Which of 10 crystals of three elements has a basal-plane phonon-limited resistivity at 300 K of 19.7 μΩ cm, within 0.9 μΩ cm? To find out, the basal-plane phonon-limited resistivity at 300 K was calculated for one candidate after another with PBEsol in the unnamed code.

The following table shows the Drude plasma energy of each candidate, which was obtained in earlier calculations.

| candidate | Drude plasma energy (eV) |
|---|---|
| TaNb2C3 (P-3m1) | 7.2 |
| Zr2CN (P-3m1) | 4.4 |
| LuRu2Si2 (I4/mmm) | 4.7 |
| LaNi2Si2 (I4/mmm) | 4.6 |
| CaIrSi3 (I4mm) | 4.4 |
| WMoC (R3m) | 6.2 |
| NbAl2Ru3 (P4/mmm) | 4.9 |
| Hf2CN (P4/mmm) | 6.5 |
| Zr2PdSb3 (P-4m2) | 3.8 |
| In4NiAg (P4/mmm) | 6.9 |

The choice of candidates was guided by earlier results for crystals of three elements, in which a higher Drude plasma energy is mostly accompanied by a lower basal-plane phonon-limited resistivity at 300 K. The calculation for NbAl2Ru3, the first candidate, gives 9.8 μΩ cm. The value is below the target, so the next candidate has a lower Drude plasma energy. This is Zr2PdSb3 (3.8 eV), which gives 28.1 μΩ cm. As this is too high, a crystal with a higher Drude plasma energy was needed, and LuRu2Si2, at 4.7 eV, gives 19.9 μΩ cm. This is within the tolerance, so this crystal is the one that was being looked for.